The effective hole mass of Na2YAuCl6 (Fm-3m) is to be brought to 0.70 mₑ, within 0.01 mₑ, by adjusting the pressure. Each run is a GLLB-SC calculation in GPAW. The crystal structures had previously been relaxed with PBE. Calculations are available at the following settings only: 0, 2, 4 and 6 GPa.

At 0 GPa, the starting point, the result is 0.87 mₑ. At the extreme setting used first, the value was too high. This leaves only the settings on one side to be tried. The run at 2 GPa gives 0.79 mₑ.

From the last two runs, a linear estimate puts the target at about 4.3 GPa. At 4 GPa, the nearest setting to this, the result is 0.74 mₑ. Drawing a straight line through the two latest results gives roughly 5.6 GPa. The run is made at 6 GPa, the nearest available, and returns 0.70 mₑ. That result lies within the tolerance, and the search is complete.

All runs are summarised in the table below, in chronological order.

| pressure (GPa) | hole mass (mₑ) |
|---|---|
| 0 | 0.87 |
| 2 | 0.79 |
| 4 | 0.74 |
| 6 | 0.70 |